Finding the right share of As replaced by P for the formation energy of Al5Sb2As3 (C2)

You wanted to know what share of As replaced by P brings the formation energy of Al5Sb2As3 (C2) to -0.3594 eV/atom, give or take 0.0040 eV/atom. I ran MACE-MPA-0 calculations in MACE to find out. We can run at 0, 33.3, 66.7 and 100 %, but not at anything in between or beyond those.

I started at 0 %, which gave -0.3351 eV/atom. The first run used a setting at one end of the range, and its result was too high. That leaves only the settings on one side, so I tried 33.3 % next, which gave -0.3580 eV/atom. That falls within the tolerance, so no further runs were needed.